The aim is a volume per atom of 22.28 Å³ for ZrZn4Sb2As2 (P4/mmm), with a tolerance of 0.09 Å³. The required biaxial strain in the (001) plane is located by a series of PBEsol calculations in VASP 6.6.1. The settings considered here are restricted to -3, -1.5, 0, +1.5 and +3 %.

A first calculation at 0 % gives 21.82 Å³. It is known that stretching a crystal usually gives it more volume. With the current value too low, the calculation was therefore repeated at +1.5 %, which yielded 22.30 Å³. The target is thus reached within the tolerance, and the search was completed after two runs.